At which pressure does the change in volume per atom of YPtSb (half-Heusler) reach −1.8 %, to within 0.1 %? Calculations with rSCAN in VASP answer the question. The available runs cover 0.5, 1, 1.5 and 2 GPa and nothing in between.

We start at 0.5 GPa and obtain −0.5 %. An extreme setting was tried first, and the result was too high. The settings on the far side of it do not exist, so the search turns to 1 GPa. This run gives −0.9 %.

The last two results, joined by a straight line, suggest about 2.12 GPa. At 2 GPa, the nearest setting on offer, the value is −1.8 %. This result falls inside the tolerance, and the search stops here.